We run VASP with HSE06 at several values of the biaxial strain in the (100) plane until the band gap of LiH2ClO (Cmcm) lies within 0.006 eV of 6.853 eV. The structures come from a prior relaxation with PBE. We restrict the calculations to the settings -0.75, 0, +0.75 and +1.5 %, since the setup admits no others.

We start at +0.75 % and obtain 6.781 eV. We are below the target and do not yet know the direction, so we probe 0 %. The result is 6.819 eV. Drawing a straight line through the last two results, we expect the target at about -0.67 %. The run at -0.75 %, the nearest setting, yields 6.854 eV. That meets the tolerance, so no further run is needed.